For Si2GeC (P3m1), a mean nearest-neighbour distance of 1.9910 Å is wanted, within 0.0040 Å. The thickness of a film with (11-20) faces that gives it is found from PET-OMAD-S calculations in UPET. Only the settings 3.5, 5.2, 7 and 8.7 Å are available for runs.

The first run is made at 5.2 Å. It gives 2.0423 Å. This is too high. From one run, the direction is not known. So a second run is made at 7 Å. It gives 2.0533 Å.

The wrong way was taken. The search turns back, to 3.5 Å. There, 1.9930 Å is found. This lies within the tolerance of the target. The search is finished after three runs.